The search looked for a change in volume per atom of -1.53 %, within 0.20 %, among 11 gallium-doped crystals. Each candidate was calculated in turn in MACE at the MACE-MPA-0+D3(BJ) level. The following table lists the distance to the site's neighbours of every candidate, as obtained in earlier calculations.

| candidate | crystal structure | defect | mean distance to neighbours (Å) |
|---|---|---|---|
| MgO | rock salt | Ga-doped, cell of 32 atoms | 2.22 |
| Al7Sb3As4 | R3m | Ga-doped, cell of 42 atoms | 2.50 |
| Cu2ZnSnS4 | I-42m | Ga-doped, cell of 32 atoms | 2.30 |
| ZrSnSe2S2 | P3m1 | Ga-doped, cell of 24 atoms | 2.51 |
| HfSnSe4 | P-3m1 | Ga-doped, cell of 24 atoms | 2.64 |
| In6Te3Se2S | P3m1 | Ga-doped, cell of 48 atoms | 2.57 |
| TiGeC2 | P6_3mc | Ga-doped, cell of 32 atoms | 2.05 |
| Mg2SiSnN4 | C2 | Ga-doped, cell of 32 atoms | 1.95 |
| W4Se7S | P3m1 | Ga-doped, cell of 36 atoms | 2.54 |
| Ba2ZrSnO6 | P4/mmm | Ga-doped, cell of 40 atoms | 2.07 |
| Si4GeC5 | I-4m2 | Ga-doped, cell of 50 atoms | 2.01 |

The search was guided by a trend seen earlier for gallium-doped crystals: where the distance to the site's neighbours was larger, the change in volume per atom was mostly smaller.

First, Ga-doped Si4GeC5 was taken, giving a change in volume per atom of -0.02 %. Too high. The search moved to a larger distance to the site's neighbours and chose Ga-doped Cu2ZnSnS4, at 2.30 Å, which gave -1.56 %. The search ended here, since this was the crystal that had been sought.